Objective: find the biaxial strain in the (0001) plane at which the minimum direct gap of AlGaO3 (R3c) reaches 5.95 eV within 0.05 eV. Each run is a PBE0 calculation in the unnamed plane-wave code. Prior to these calculations, all structures were relaxed with LDA. Runs are available only at the following settings: 0, +1.2, +2.4 and +3.6 %.

Run 1, at 0 %: 6.89 eV.

Run 1 was made at an extreme setting, and its result was too high. The search therefore continues on one side only, with +1.2 %. Result: 6.63 eV.

Assuming a linear dependence between the last two runs gives +4.3 %. The closest setting available, +3.6 %, yields 5.95 eV.

The search is terminated: the tolerance is satisfied after three runs.